The aim is to find, among 14 films with (110) faces, a crystal whose ionisation energy is 4.87 eV to within 0.08 eV. Candidates were calculated one after another using PBEsol in GPAW 26.7.0. The following table lists the mean nearest-neighbour distance of each candidate, taken from earlier calculations.

```
candidate     crystal structure                    film  mean nearest-neighbour distance (Å)
In2AsP(110)               I-42d                   4.2 Å                                 2.52
Zn2CdS3(110)             Cmc2_1                   5.8 Å                                 2.30
PbTe(110)             rock salt                  11.5 Å                                 3.11
InN(110)            zinc blende                   7.0 Å                                 2.10
LiAgCl2(110)             P4/mmm                  13.3 Å                                 2.60
GeS2(110)                 I-42d                  13.8 Å                                 2.19
InP(110)            zinc blende                   8.4 Å                                 2.52
Cd3SeS2(110)             Cmc2_1                   6.3 Å                                 2.49
SrO(110)              rock salt                   5.4 Å                                 2.48
Hg2TeSe(110)                  –  9 Å, Te at the surface                                 2.64
BN(110)             zinc blende                   7.7 Å                                 1.51
BP(110)             zinc blende                   6.4 Å                                 1.91
AgGaS2(110)               I-42d                   6.0 Å                                 2.30
KNaCl2(110)                   –  9 Å, Na at the surface                                 2.84
```

Within films with (110) faces, the mean nearest-neighbour distance and the ionisation energy have mostly moved in opposite directions in earlier results, those with a larger mean nearest-neighbour distance having a lower ionisation energy. The next candidate is chosen accordingly.

The value obtained for AgGaS2(110), the starting candidate, is 6.03 eV. As the result exceeds the target, the search moves to a larger mean nearest-neighbour distance. The next candidate, Hg2TeSe(110) (2.64 Å), yields 4.81 eV. This is the crystal that was looked for, and the search concludes after two runs.